## A crystal with a specified ionisation energy from among films with (001) faces

The aim was to identify, among 13 films with (001) faces, a crystal whose ionisation energy is 5.9 eV to within 0.1 eV, with each candidate calculated in turn by PBE in VASP 6.6.1.

Earlier calculations provide the mean nearest-neighbour distance for every candidate, as summarized below.

| candidate | crystal structure | film | mean nearest-neighbour distance (Å) |
|---|---|---|---|
| TlCl(001) | rock salt | 6.5 Å | 2.9668 |
| ZrHfO4(001) | P2_1/c | 10.8 Å | 2.0193 |
| HfGeO4(001) | I4_1/a | 7.9 Å | 1.8486 |
| CdSb4(001) | P2_1/c | 13.6 Å | 2.8511 |
| KI(001) | rock salt | 14.4 Å | 3.5652 |
| SiO2(001) | P4_32_12 | 7.1 Å | 1.5890 |
| CaO(001) | rock salt | 9.7 Å | 2.3684 |
| MgO(001) | rock salt | 4.3 Å | 2.1244 |
| ZrO2(001) | – | 14 Å, O at the surface | 2.0843 |
| YScAlN3(001) | – | 13 Å, Y at the surface | 2.1049 |
| MgTi2O5(001) | Cmcm | 15.2 Å | 1.8693 |
| SnO2(001) | Pa-3 | 5.2 Å | 2.0304 |
| PbS(001) | rock salt | 5.9 Å | 2.6989 |

Among films with (001) faces, a larger mean nearest-neighbour distance has mostly gone with a lower ionisation energy in earlier results, and the choice of candidates is guided by this. The first candidate is SiO2(001), with a calculated ionisation energy of 8.1 eV. With the result above the target, we turned to CaO(001), whose mean nearest-neighbour distance of 2.3684 Å is larger, and found 4.0 eV. A linear estimate from the last two results places the target near a mean nearest-neighbour distance of 2.0072 Å. The closest remaining candidate is ZrHfO4(001), with 2.0193 Å. It gives 6.5 eV. On a linear estimate from the two most recent results, the target corresponds to a mean nearest-neighbour distance near 2.1031 Å. The closest remaining candidate is YScAlN3(001), at 2.1049 Å. Its result is 1.9 eV. Being too low, this led us to a candidate with a smaller mean nearest-neighbour distance, namely SnO2(001) (2.0304 Å), for which the calculation gives 7.3 eV. As the result is too high, ZrO2(001) was taken next because of its larger mean nearest-neighbour distance, 2.0843 Å, and it gives 5.9 eV. With this result, the search has found the crystal it was looking for, after six runs.